Runs with LAK in VASP 6.6.1 are used to find a crystal with a density of states near the Fermi level of 0.830 states/eV per atom, within 0.020 states/eV per atom. There are 8 crystals of space group I4/mcm to choose from, and they are calculated one at a time. The structures used here come from an earlier relaxation with PBEsol. For every candidate, the mean atomic mass is already known. It is given in the table below.

```
candidate	mean atomic mass (u)
Ta2Be	123.6
Fe2B	40.8
Zr2Cu	82.0
MnSn2	97.5
RuPbO3	71.3
Ta2Co	140.3
Zr2Fe	79.4
Ta2Ni	140.2
```

For crystals of space group I4/mcm, earlier results link mean atomic mass and density of states near the Fermi level. A higher value of one mostly comes with a higher value of the other. The choice of candidates follows this. The first run is for Ta2Be. It gives 0.530 states/eV per atom. The result is too low. So the search turns to a higher mean atomic mass. The choice is Ta2Co, at 140.3 u. Its result is 0.828 states/eV per atom. This value is close enough to the target. No further crystal is checked.